The question is at which biaxial strain in the (010) plane the volume per atom of HfWO5 (Pmn2_1) reaches 14.14 Å³, within 0.02 Å³. I answer it with PET-MAD-S 1.6 calculations in UPET 0.3.1. I can run the calculations only at the following settings: -1, -0.5, 0, +0.5 and +1 %.

I start at 0 %. The result is 14.23 Å³. So far the value is too high. It is known that stretching a crystal usually gives it more volume. I therefore choose -1 % as the next setting and obtain 14.03 Å³. A straight line through the last two runs reaches the target at about -0.45 %. The nearest available setting is -0.5 %, which gives 14.13 Å³. With this the target is met, and I close the search after three runs.